**A screen of crystals of space group Imm2 that contain arsenic for a chosen density**

We search 11 crystals of space group Imm2 that contain arsenic for one with a density of 4.576 g/cm³ to within 0.040 g/cm³. Candidates are calculated one after another using PET-OMat-S in UPET. Each candidate's mean atomic mass is available beforehand and is shown below.

```
candidate,mean atomic mass (u)
AlGa2As3,65.2
AlInBAs3,62.9
GaIn4SbAs4,95.0
In3SbAsP,95.4
Al4In4Bi4AsP3,98.2
GaIn4As3P2,81.6
GaB2As3,52.7
Ga3AsP2,57.7
KLaAs,84.3
Ga3In2As3P2,72.6
Al3Ga2As3P2,50.7
```

For crystals of space group Imm2 that contain arsenic, earlier results indicate that the density is mostly higher when the mean atomic mass is higher. The search makes use of this.

1. The first candidate is GaIn4As3P2, with a density of 5.006 g/cm³.
2. Since the result is too high, the next candidate should have a lower mean atomic mass. We choose AlGa2As3, with 65.2 u, and obtain 4.564 g/cm³.

No further crystals need to be examined, since this one meets the target within the tolerance.